We search 12 films that contain gallium for an electron affinity of 2.19 eV, within 0.06 eV. Each candidate needs its own calculation. These use PBEsol in VASP 6.6.1.

The table below lists the band gap of each candidate from earlier calculations.

```
candidate,crystal structure,film,band gap (eV)
Ga3AlN4(010),Cm,7.9 Å,1.942
Ga2InP3(010),Imm2,11.8 Å,0.811
Al2GaInP4(010),Cm,3.9 Å,1.965
ScGaN2(100),Pmn2_1,6.7 Å,2.407
Al2GaN3(11-20),P3m1,7.8 Å,2.017
Zn2GaPN4(100),I-4,4.5 Å,0.729
GaAlSb2(11-20),P3m1,4.3 Å,1.362
AlGaAsN(11-20),P3m1,3.5 Å,2.182
AlGaCu2O4(11-20),P-3m1,4.4 Å,0.881
Al2GaIn2As5(010),Cm,6.2 Å,0.267
ZnGa2S4(101),–,"9 Å, S at the surface",2.085
Ga2PN(11-20),R3m,3.5 Å,2.389
```

The choice is guided by earlier results for films that contain gallium. In those, the band gap and the electron affinity mostly move in opposite directions. A larger band gap therefore points to a smaller electron affinity.

1. The first candidate is Ga2InP3(010). Its electron affinity comes out as 4.47 eV.
2. This is too high. So we pick a crystal with a larger band gap: ScGaN2(100), with 2.407 eV. It gives 2.21 eV.

This crystal meets the tolerance. The search ends after two runs.